**Finding the strain along [0001] under uniaxial stress that gives TiSiC2 (P3m1) a target isotopically pure lattice thermal conductivity at 300 K**

For TiSiC2 (P3m1), the strain along [0001] under uniaxial stress giving an isotopically pure lattice thermal conductivity at 300 K of 91.87 W/(m K) within 0.20 W/(m K) is sought through PBEsol calculations in VASP 6.6.1. Within this study, simulations are restricted to -2, -1, +1 and +2 %.

A first calculation at −1 % returns 92.93 W/(m K).

This is too high, and one run does not indicate the direction, so a second run at +1 % follows. It gives 94.87 W/(m K).

A straight line through the last two runs reaches the target near −2.1 %. The nearest available setting, −2 %, gives 91.74 W/(m K).

Agreement with the target of 91.87 W/(m K) is within the tolerance, which concludes the search after three runs.